**Finding the biaxial strain in the (010) plane that gives Si3GeSnC3 (Pm) a chosen mean nearest-neighbour distance**

Below, the biaxial strain in the (010) plane is varied for Si3GeSnC3 (Pm) until its mean nearest-neighbour distance lies within 0.001 Å of 1.944 Å. The calculations were done in GPAW 26.7.0 with LDA. Results can be looked up for the settings -2.4, -1.6, -0.8 and 0 %, but not for any intermediate setting.

A first calculation at 0 % yields 1.966 Å.

The value so far is too high. Since stretching a crystal usually moves its atoms apart, the next run moves to -0.8 %, which gives 1.959 Å.

From a linear estimate based on the last two runs, the target should lie at about -2.51 %. Running at -2.4 %, the closest available setting, gives 1.944 Å.

With this result the target of 1.944 Å is met, and the search ends.